**Locating a target value of mean nearest-neighbour distance among crystals that contain cadmium**

We sought, among 9 crystals that contain cadmium, a crystal with a mean nearest-neighbour distance of 2.4588 Å, within 0.0400 Å. The mean nearest-neighbour distance was calculated for one candidate at a time with MACE-MPA-0 in MACE. For all candidates, the mean atomic mass is available beforehand, as listed below.

\begin{tabular}{lrr}
\hline
candidate & structure & mean atomic mass (u) \\
\hline
CdSnAsP & R3m & 84 \\
ErCd & CsCl type & 140 \\
Ca8MgCdSe10 & P3m1 & 62 \\
LiLaCdP2 & Pmmm & 64 \\
ZnAl3GaCdO8 & P-1 & 33 \\
CaAlCd & P-62m & 60 \\
Zn7CdO8 & P3m1 & 44 \\
CsNaCd8As6 & Pmmm & 94 \\
Al4CdCo & Pmma & 47 \\
\hline
\end{tabular}

Among crystals that contain cadmium, a higher mean atomic mass has in earlier results mostly gone with a larger mean nearest-neighbour distance. The selection of candidates was guided accordingly.

The first candidate is Zn7CdO8, for which the mean nearest-neighbour distance comes out at 2.0139 Å.

The result is under the target, so we moved to CdSnAsP, a crystal with a higher mean atomic mass (84 u). Its value is 2.5497 Å.

Since the result is too high, a candidate with a lower mean atomic mass was selected, namely LiLaCdP2 (64 u), which gives 2.6239 Å.

The result for LiLaCdP2 moved away from the target, contrary to the rule of thumb, so the mean atomic mass is evidently not the only factor. As the result exceeds the target, we turned to Al4CdCo, whose mean atomic mass is lower (47 u). The calculated value is 2.4693 Å.

Its value matches the target of 2.4588 Å within the tolerance, so this is the crystal being looked for.